The search covers 11 crystals that contain platinum. Its aim is a Fermi velocity of 5.16 ×10⁵ m/s, within 0.20 ×10⁵ m/s. Each step is one calculation with r2SCAN+SOC in the unnamed code. The structures used here come from an earlier relaxation with r2SCAN.

The candidates and their known mean atomic masses are listed below.

```
candidate,mean atomic mass (u)
ScInPdPt (F-43m),115.3
NbPt2Mo (Pmm2),144.8
Cu2Pt (I4/mmm),107.4
InPt3 (Cu3Au type),175.0
Sc2PtIr (P4/mmm),119.3
Al2Pt (antifluorite),83.0
TaPt2Mo (Pmm2),166.8
TiPt3 (Cu3Au type),158.3
AlPt2Mo (Pmm2),128.3
Pt2WMo (Pmm2),167.5
PtRu3 (Imm2),124.6
```

Earlier results for crystals that contain platinum show a trend. Those with a higher mean atomic mass mostly have a lower Fermi velocity. This guides the choice of candidate. The first candidate is ScInPdPt. Its Fermi velocity comes out as 6.75 ×10⁵ m/s. This is above the target. The next candidate should have a higher mean atomic mass. The choice is NbPt2Mo (144.8 u), which gives 5.26 ×10⁵ m/s. With this result the search is complete after two runs. This crystal is the answer.